Finding the biaxial strain in the (001) plane that gives Al3Ga3Ni2Pt2 (Pm) a chosen mean nearest-neighbour distance

Using the unnamed code with PBE, we search for the biaxial strain in the (001) plane at which Al3Ga3Ni2Pt2 (Pm) reaches a mean nearest-neighbour distance of 2.4598 Å, within 0.0020 Å. Calculations are available only at the following settings: -1.5, 0, +1.5 and +3 %.

The first run, at 0 %, gives 2.4889 Å. The value so far is too high. Since stretching a crystal usually moves its atoms apart, the next setting should lie on the side this indicates, so we try −1.5 %. It gives 2.4588 Å. This is within the tolerance of the target, so the search ends here. For exactly 2.4598 Å, interpolation between the runs gives about −1.45 %.